Sr2TiSnO6 (I4/m): pressure for a specified lattice parameter c

Task: find the pressure at which the lattice parameter c of Sr2TiSnO6 (I4/m) reaches 7.9517 Å, within 0.0040 Å. Calculations with LDA in SIESTA 5.4.2 answer this. The available settings are limited to 0, 2, 4, 6 and 8 GPa. No other values can be run.

The first run, at 0 GPa, gives 7.9934 Å. The value is too high. Since pressure usually shortens the lattice parameters, the next run uses 2 GPa, which gives 7.9710 Å. A linear estimate from the last two runs puts the target at about 3.7 GPa. The run at 4 GPa, the closest setting, gives 7.9498 Å. The target is met within the tolerance, which ends the search.